Among 10 crystals of three elements, we look for a density of 5.55 g/cm³ within 0.10 g/cm³, running PBEsol calculations in VASP 6.6.1 for one candidate at a time.

The table below lists the mean atomic mass of each candidate, which is already known.

| candidate | structure | mean atomic mass (u) |
|---|---|---|
| LaAl2Si2 | P-3m1 | 49.81 |
| Au3Rh3Sb2 | R-3m | 142.90 |
| KNbO3 | cubic perovskite | 36.00 |
| K2AuH3 | P-3m1 | 46.37 |
| BaMoO3 | cubic perovskite | 56.26 |
| GaBAs2 | Cm | 57.59 |
| In8Sb3As5 | R3m | 103.65 |
| Lu2MgH6 | P-3m1 | 42.25 |
| LuIO | P4/nmm | 105.96 |
| GaSbAs2 | P-4m2 | 85.33 |

For crystals of three elements, earlier results show that the density mostly rises with the mean atomic mass, with a higher mean atomic mass giving a higher density. This steers the search.

First we calculate LaAl2Si2 and obtain 3.89 g/cm³. The last value lies below the target, so the next candidate needs a higher mean atomic mass. We choose GaBAs2 (57.59 u), which gives 5.41 g/cm³. We are below the target and move to a higher mean atomic mass: GaSbAs2, at 85.33 u, yields 5.18 g/cm³. GaSbAs2 does not follow the rule of thumb: its result moves away from the target. Other factors besides mean atomic mass play a part, and we keep searching. We are below the target and move to a higher mean atomic mass: In8Sb3As5, at 103.65 u, yields 5.62 g/cm³. This is the crystal in question, and the search ends after four runs.